Problem: which of the 13 crystals of space group I-4 has a band gap of 4.58 eV, to within 0.10 eV? The band gap is calculated with PBEsol in the unnamed plane-wave code, one candidate at a time.

Known values of mean atomic mass for the candidates:

```json
[
  {"candidate": "Hg2GeSnAs4", "mean atomic mass (u)": 112},
  {"candidate": "LiIn2AgTe4", "mean atomic mass (u)": 107},
  {"candidate": "ScBiO4", "mean atomic mass (u)": 53},
  {"candidate": "NaCuRe2O8", "mean atomic mass (u)": 49},
  {"candidate": "TiSiGe2N4", "mean atomic mass (u)": 35},
  {"candidate": "ZrHfGeSnO8", "mean atomic mass (u)": 49},
  {"candidate": "CsP4F13", "mean atomic mass (u)": 28},
  {"candidate": "InCu2BSe4", "mean atomic mass (u)": 71},
  {"candidate": "ZnCu2SiSe4", "mean atomic mass (u)": 67},
  {"candidate": "LiAl2AgSe4", "mean atomic mass (u)": 61},
  {"candidate": "LiIn2CuTe4", "mean atomic mass (u)": 101},
  {"candidate": "CdGe2SnP4", "mean atomic mass (u)": 63},
  {"candidate": "Cd4HgSe5", "mean atomic mass (u)": 105}
]
```

In earlier results for crystals of space group I-4, the mean atomic mass and band gap mostly move in opposite directions, a higher mean atomic mass going with a smaller band gap. This shapes the choice.

Starting with ZrHfGeSnO8, the calculated band gap is 3.44 eV. Below target, so the next candidate has a lower mean atomic mass. This is CsP4F13, at 28 u, giving 4.55 eV. That matches the target within the tolerance, and the search is complete after two runs.